To find which of 14 crystals of three elements has a formation energy within 0.1000 eV/atom of −2.5137 eV/atom, I calculated the candidates in turn with MACE-MPA-0+D3(BJ), using MACE.

Here is the volume per atom for each candidate, taken from earlier calculations:

```
candidate  structure  volume per atom (Å³)
In4Sb3As          Cm                33.197
Sb2Te2Se         P-1                29.823
K2PtBr4       P4/mmm                34.272
Al3BiO6           Cm                11.459
Mo2SeS3       P2_1/m                18.346
SiPbO4        Pmn2_1                10.925
Hf4Se7S           Cm                23.579
LaLuO3          P3m1                14.325
Na3AgO2         R-3m                19.616
BaSO3         P2_1/m                16.919
LiAsBr4         C2/m                26.633
MgSiO3          Cmcm                 8.232
NaLiTe        P4/nmm                23.409
ZrZnO3          C2/m                13.629
```

Earlier results for crystals of three elements show that those with a larger volume per atom mostly have a higher formation energy, so I used that to guide my choice.

I began with Hf4Se7S and found a formation energy of −1.4202 eV/atom. That was too high. I tried LaLuO3 next, with a volume per atom of 14.325 Å³, which is smaller, and found −3.7096 eV/atom. Following a straight line through the last two results, the target lies at a volume per atom of about 19.159 Å³. The nearest crystal left is Na3AgO2 (19.616 Å³), and its result was −0.9538 eV/atom. A linear estimate from the two latest results gives a volume per atom near 16.621 Å³. I picked BaSO3, whose volume per atom of 16.919 Å³ is closest, and found −2.4552 eV/atom. So this one fits, and I did not need to look further.